Finding the biaxial strain in the (001) plane that gives ScInN2 (C2/m) a chosen strain normal to the plane

The question here is at which biaxial strain in the (001) plane the strain normal to the plane of ScInN2 (C2/m) reaches -0.98 %, to within 0.10 %. We answer it with PET-OMAD-S calculations in UPET 0.3.1. Keep in mind that the search is limited to the settings -1.6, -0.8, +0.8 and +1.6 %, because runs can only be carried out at these.

The first run, at -0.8 %, gives 0.52 %.

The result so far is too high. Since a crystal that is stretched in a plane usually gets thinner across it, the next setting should lie on the side that corrects this, so we ran +1.6 %, which gave -0.98 %. At +1.6 % we get -0.98 %, close enough to -0.98 %, so the search ends after two runs.